A crystal with the wanted electron affinity among films with (100) faces that contain tellurium

The task here is to pick out, from 10 films with (100) faces that contain tellurium, one with an electron affinity of 3.26 eV to within 0.06 eV. The electron affinity is calculated one crystal after another, using r2SCAN in VASP. The geometries used here were relaxed with PBEsol first. For each candidate, the band gap from earlier calculations is as follows.

```
candidate        crystal structure    film  band gap (eV)
Y2TeO2(100)                 I4/mmm   3.9 Å            1.6
Sc2GeTe4(100)                I-4m2  14.6 Å            0.6
Cd5TeSe2S2(100)               Imm2   6.4 Å            2.0
Mg3TeSeS(100)                 Imm2  10.7 Å            2.6
IrSbTe(100)                 Pca2_1  12.8 Å            0.3
CdCu2SiTe4(100)              I-42m  12.2 Å            0.7
Sc2GeTe3Se(100)               Imm2   8.6 Å            0.6
BaAl2Te4(100)                 I422  16.9 Å            2.1
Pb3Te2S(100)                I4/mmm   8.9 Å            0.9
MgHg2Te2S(100)                Imm2   8.9 Å            0.9
```

Earlier results for films with (100) faces that contain tellurium show that those with a larger band gap mostly have a smaller electron affinity. That guides which candidate to try.

I started with CdCu2SiTe4(100), which gives an electron affinity of 4.69 eV. Too high. Going to a larger band gap, I picked Mg3TeSeS(100) (2.6 eV), which gives 3.09 eV. Too low. Going to a smaller band gap, I picked BaAl2Te4(100) (2.1 eV), which gives 3.56 eV. Nothing found after three runs. The goal was 3.26 eV, and the results point to a band gap somewhere between 2.1 eV and 2.6 eV. No candidate left to try sits in that range. The nearest value came from Mg3TeSeS(100), with 3.09 eV.